Let's find a crystal among 10 films with (10-10) faces whose electron affinity is 2.7 eV, within 0.1 eV. We run VASP with PBE on one candidate at a time.

Each candidate's band gap is already known from earlier calculations, and the table collects them:

| candidate | crystal structure | film | band gap (eV) |
|---|---|---|---|
| ZnSe(10-10) | wurtzite | 10.5 Å | 1.64 |
| CdTe(10-10) | – | 12 Å, Te at the surface | 1.19 |
| GaSb(10-10) | wurtzite | 15.2 Å | 0.38 |
| MgZn3O4(10-10) | – | 11 Å, Mg at the surface | 1.22 |
| GaP(10-10) | wurtzite | 6.7 Å | 1.56 |
| MgO(10-10) | P6_3/mmc | 18.3 Å | 3.06 |
| AgHF2(10-10) | R-3m | 8.9 Å | 0.91 |
| Si(10-10) | R-3 | 3.4 Å, H-capped | 2.65 |
| TiSiC2(10-10) | P6_3mc | 5.5 Å | 0.41 |
| Na2LiF3(10-10) | P-3m1 | 5.5 Å | 5.71 |

For films with (10-10) faces, earlier results suggest that a larger band gap mostly goes with a smaller electron affinity. That tells us which candidate to try.

Starting with MgO(10-10), the electron affinity is 2.2 eV. As the result falls short of the target, Si(10-10), with a smaller band gap of 2.65 eV, is calculated next and gives 2.8 eV. That settles it: this is the crystal we were looking for, found after two runs.